Problem: from 9 films with (100) faces, find a crystal with an electron affinity of 1.29 eV (tolerance 0.09 eV). The electron affinity is computed with PBE0@PBE in GPAW 26.7.0 for one candidate at a time. The crystal structures were relaxed beforehand with r2SCAN.

Values of band gap, known from earlier calculations, are as follows for each candidate.

```
candidate       crystal structure    film  band gap (eV)
HfO2(100)                  rutile  12.0 Å           6.74
SiO2(100)                P4_12_12   7.6 Å           8.28
SiGeO4(100)                  Cmmm  15.3 Å           5.65
K2HBrO(100)                P2_1/m  19.0 Å           5.70
Ga2SeS(100)                Pmn2_1   9.3 Å           2.52
Sr2HfSnO6(100)               I4/m   5.7 Å           5.26
BPS4(100)                     I-4   5.3 Å           4.10
Ag3PS4(100)                Pmn2_1   3.8 Å           3.48
Pb2SeS(100)                Pmn2_1   8.6 Å           2.37
```

For films with (100) faces, earlier results suggest that a larger band gap usually comes with a smaller electron affinity, so the choice follows that trend.

The search begins with Sr2HfSnO6(100), and the result is 1.74 eV. A candidate with a larger band gap should bring the value down. The next one is SiGeO4(100), whose band gap is 5.65 eV, and it gives 4.10 eV. Against the rule of thumb, SiGeO4(100) lies further from the target than the previous candidate. Factors other than the band gap also play a part. The search continues. A candidate with a larger band gap should bring the value down. The next one is HfO2(100), whose band gap is 6.74 eV, and it gives 2.58 eV. The last two points, taken on a straight line, give about 7.67 eV as the band gap for the target. The nearest remaining crystal is SiO2(100), at 8.28 eV, and it yields 1.32 eV. This crystal is the one sought, and the search ends.